Which of 8 crystals that contain manganese has a density of 9.2 g/cm³, within 0.1 g/cm³? Candidates were calculated one at a time with PET-OMAD-S in UPET 0.3.1. Each candidate's mean atomic mass, known beforehand, is given in the table below.

| candidate | mean atomic mass (u) |
|---|---|
| MnFeNi (P3m1) | 56 |
| VMn (CsCl type) | 53 |
| Mn2P (I4/mcm) | 47 |
| Mn3Fe (Cu3Au type) | 55 |
| Sc4Mn7Al (P-3m1) | 49 |
| Mn6PdIr (P-6m2) | 79 |
| TiMn2 (P6_3/mmc) | 53 |
| MnAl6 (Cmcm) | 31 |

The candidates were ordered using earlier results for crystals that contain manganese: in those, a higher mean atomic mass mostly meant a higher density.

1. VMn came first and gave a density of 7.7 g/cm³.
2. The result was too low. Next came Mn3Fe, with a higher mean atomic mass of 55 u, which gave 9.0 g/cm³.
3. This was too low, so a crystal with a higher mean atomic mass came next: MnFeNi, whose mean atomic mass was 56 u. It gave 9.2 g/cm³.

Its result matched 9.2 g/cm³ within the tolerance, which made it the crystal looked for.